# A crystal with a chosen ionisation energy from among films with (110) faces that contain oxygen

This section follows a search among 11 films with (110) faces that contain oxygen for an ionisation energy of 5.6 eV, within 0.2 eV, in which the candidates are calculated one at a time with PBEsol in VASP 6.6.1. Previous calculations have already established the mean nearest-neighbour distance of the candidates, and these values are listed here.

| candidate | crystal structure | film | mean nearest-neighbour distance (Å) |
|---|---|---|---|
| TiO2(110) | C2/m | 3.6 Å | 1.815 |
| SiCO4(110) | C222_1 | 13.3 Å | 1.397 |
| MgWO4(110) | I4_1/amd | 7.1 Å | 1.832 |
| La2YCu3O6(110) | C2/m | 7.2 Å | 1.900 |
| Cd5S3O2(110) | – | 10 Å, O at the surface | 2.318 |
| TaBO4(110) | I4_1/amd | 4.4 Å | 1.586 |
| BaSrO2(110) | P4/mmm | 10.7 Å | 2.531 |
| CdO(110) | zinc blende | 5.4 Å | 2.114 |
| Li2GeO3(110) | Cmc2_1 | 9.5 Å | 1.783 |
| NbBO4(110) | I4_1/amd | 4.4 Å | 1.581 |
| LaVO4(110) | I4_1/amd | 10.5 Å | 1.829 |

Earlier results for films with (110) faces that contain oxygen show that those with a larger mean nearest-neighbour distance mostly have a lower ionisation energy. This guides the choice among the candidates.

For the first candidate, TaBO4(110), the ionisation energy is found to be 7.9 eV.

To bring the result down, a crystal with a larger mean nearest-neighbour distance is chosen, namely CdO(110) at 2.114 Å, and it yields 5.6 eV.

The value lies within the tolerance, so this is the crystal the search was meant to find.